The question: at which biaxial strain in the (001) plane does the strain normal to the plane of MgZnO2 (P-4m2) reach 1.7 %, within 0.3 %? We answer it with rigid-ion Morse calculations in LAMMPS 22 Jul 2025. The setting is limited to a fixed set. It can take -2, -1, +1 and +2 %, and nothing in between.

The first run is at −2 %. It gives 3.2 %. The current result is too high. We know that a crystal that is stretched in a plane usually gets thinner across it. So we move to −1 %. The result there is 1.6 %. The result lies within the tolerance, so the search is over. Interpolated between runs: 1.7 % at about −1.06 %.